To find the strain along [0001] under uniaxial stress at which Hf2CN (R-3m) attains a density of 13.145 g/cm³, within 0.007 g/cm³, we performed a series of SevenNet-l3i5 calculations with SevenNet 0.13.0. Since runs are possible only at -0.75, 0, +0.75 and +1.5 %, the answer is restricted to these values.

An initial calculation at 0 % yields 13.099 g/cm³. It is known that stretching a crystal usually lowers its density. As the current result was too low, this pointed to −0.75 % as the next setting, and the run there gave 13.146 g/cm³. The result is thus within the tolerance, and the search concluded after two runs in total.